Calculations with PBEsol in the unnamed plane-wave code were used to find the isotropic strain that brought the pressure of SiGe (CsCl type) to -10 GPa, within 1 GPa. We could run the calculations at -1.71, -0.94, +3.4 and +5.61 %, and at no other settings.

The series began at -0.94 %, with a result of 3 GPa. Result too high. Because compressing the lattice raises the pressure, the search moved to +3.4 %, which returned -7 GPa. A straight line through the last two runs reached the target at about +4.70 %. The nearest available setting was +5.61 %, which gave -10 GPa. This result was close enough to the target of -10 GPa, within the tolerance, and the search was finished.